Using PBEsol in the unnamed code, we look for the share of V replaced by Nb at which the mean nearest-neighbour distance of V3As (Pm-3n) equals 2.466 Å to within 0.010 Å. Keep in mind that calculations are available only at 0, 33.3, 50, 83.3 and 100 %, so the answer has to be one of these settings.

We start at 83.3 % and obtain 2.574 Å. Since the result lies above the target and a single run shows no trend, we add a run at 100 %. It gives 2.616 Å.

The linear estimate through the last two runs is about 40 %. At 33.3 %, the nearest setting available, the result is 2.468 Å. That is within the tolerance, which ends the search after three runs.